**Finding the biaxial strain in the (0001) plane at which HfSe2 (CdI2 type) reaches a target volume per atom**

The aim was to find the biaxial strain in the (0001) plane that brings the volume per atom of HfSe2 (CdI2 type) to 26.17 Å³, within a tolerance of 0.06 Å³, on the basis of PBE+rVV10L calculations carried out in VASP 6.6.1. Runs can be carried out only at 0, +1, +2 and +3 %, with no intermediate settings.

At 0 %, the initial run returns 25.40 Å³. It is known that stretching a crystal usually gives it more volume. As the value reached so far is too low, the search moves to the side this points to, where +2 % gives 26.20 Å³. With this result inside the tolerance, the search stops, having taken two runs in total. Interpolation between the runs places the setting for exactly 26.17 Å³ at roughly +1.93 %.